Matching a target transverse speed of sound within crystals of space group P2_1

We search among 16 crystals of space group P2_1 for a crystal with a transverse speed of sound of 2.27 km/s, within 0.07 km/s. We calculate the transverse speed of sound for one candidate at a time with PBEsol in VASP.

Earlier calculations give the following values of volume per atom for the candidates.

| candidate | volume per atom (Å³) |
|---|---|
| HfSnS4 | 21.2 |
| NbInS2O2 | 15.7 |
| AlGaInN3 | 12.2 |
| HfNbNO3 | 11.0 |
| NiRuSi2 | 12.0 |
| YAlGaN3 | 12.7 |
| ScTaO4 | 10.8 |
| Co2SbAsSe2 | 16.4 |
| YNbO4 | 11.8 |
| GaRu2P | 13.5 |
| SiGeN2O | 12.9 |
| TiNbNO3 | 10.1 |
| AlNO4 | 11.1 |
| ZrNbNO3 | 11.2 |
| Ru2SiGe | 13.5 |
| FePdAs2Se2 | 16.7 |

The choice of candidates follows a trend seen in earlier results for crystals of space group P2_1. In these, a larger volume per atom usually comes with a lower transverse speed of sound.

1. We start with YAlGaN3 and obtain a transverse speed of sound of 3.66 km/s.
2. The value exceeds the target. We therefore choose HfSnS4, whose volume per atom is larger at 21.2 Å³, and obtain 2.31 km/s.

This crystal is therefore the one we look for, and the search ends.